Using LDA in CP2K, I calculate the electron affinity of one candidate at a time until one of 11 films that contain zinc reaches 3.9 eV, within 0.1 eV. The following table lists the band gap for every candidate, as known from earlier calculations.

| candidate | crystal structure | film | band gap (eV) |
|---|---|---|---|
| MgZnSeS(11-20) | P3m1 | 8.1 Å | 2.533 |
| CdZnS2(11-20) | R3m | 3.9 Å | 2.526 |
| Ca2ZnN2(100) | I4/mmm | 3.6 Å | 0.602 |
| ZnAlPS(11-20) | – | 13 Å, P at the surface | 1.702 |
| ZnHgSe2(11-20) | R3m | 8.3 Å | 1.089 |
| Zn7Al7Sb2P5S7(11-20) | – | 13 Å, Sb at the surface | 1.527 |
| Mg3Zn2O5(010) | Immm | 6.4 Å | 2.348 |
| Zn2Ge2As3P(110) | – | 8 Å, P at the surface | 0.454 |
| Zn5TeS4(100) | I-4m2 | 5.8 Å | 1.202 |
| MgZnCdO3(001) | – | 9 Å, Cd at the surface | 0.146 |
| ZnCd4Se2S3(100) | Imm2 | 4.1 Å | 2.147 |

Earlier results on films that contain zinc link a larger band gap to a smaller electron affinity in most cases, and I rely on that when picking candidates.

The first candidate is CdZnS2(11-20). Its electron affinity comes out as 3.7 eV. The value falls short of the target, so I move to Mg3Zn2O5(010), whose band gap of 2.348 eV is smaller. The calculation gives 3.0 eV. Contrary to the rule of thumb, Mg3Zn2O5(010) takes the value further from the target. Evidently the band gap does not decide everything, and I continue. Since the value is too low, I choose a crystal with a smaller band gap, namely Zn7Al7Sb2P5S7(11-20) at 1.527 eV. Its result is 4.1 eV. The linear estimate from the last two results is a band gap of about 1.676 eV. Among the remaining crystals, ZnAlPS(11-20) with 1.702 eV is nearest, and its result is 4.2 eV. The rule of thumb fails for ZnAlPS(11-20): its result lies further from the target. So the band gap is only part of the picture, and I keep searching. Since the value is too high, I choose a crystal with a larger band gap, namely ZnCd4Se2S3(100) at 2.147 eV. Its result is 3.9 eV. This candidate is the one I wanted, found after five runs.